# Finding the pressure that gives NbAlO4 (P-4m2) a set mean nearest-neighbour distance

Task: find the pressure at which the mean nearest-neighbour distance of NbAlO4 (P-4m2) reaches 1.906 Å within 0.001 Å, using PBE calculations in CP2K. The calculations can be run at 0, 2, 4, 6 and 8 GPa and at no other setting.

First, at 8 GPa, the result is 1.904 Å.
So far the value is too low, and pressure usually brings the atoms closer together. This points to 6 GPa, giving 1.906 Å.
This lies within the tolerance. Done after two runs.